To identify a crystal with a volume per atom of 24.89 Å³ (tolerance 0.60 Å³) among 12 crystals that contain arsenic, revPBE calculations were run in Quantum ESPRESSO 7.5 for one candidate at a time. The search was guided by the known mean atomic mass of each candidate, given in the table below.

| candidate | structure | mean atomic mass (u) |
|---|---|---|
| In3SbAsP | P3m1 | 95.4 |
| GaAs | zinc blende | 72.3 |
| Ga3SbAsP | P3m1 | 72.8 |
| B4AsN3 | P-43m | 20.0 |
| BAs | zinc blende | 42.9 |
| InAs | zinc blende | 94.9 |
| NiAs | NiAs type | 66.8 |
| GaInAs2 | P-4m2 | 83.6 |
| B3SbAsP | P3m1 | 43.3 |
| Ga2AsN | P3m1 | 57.1 |
| Al3SbAsP | P3m1 | 51.4 |
| MoAs | I4_1md | 85.4 |

Among crystals that contain arsenic, earlier results showed that the volume per atom was mostly larger where the mean atomic mass was higher, and candidates were chosen accordingly.

The search began with B3SbAsP, which gave 14.79 Å³.

Since the value fell short of the target, the next candidate had a higher mean atomic mass. This was Ga3SbAsP (72.8 u), which gave 25.27 Å³.

This matched the target of 24.89 Å³ within the tolerance, so this crystal was the one being looked for.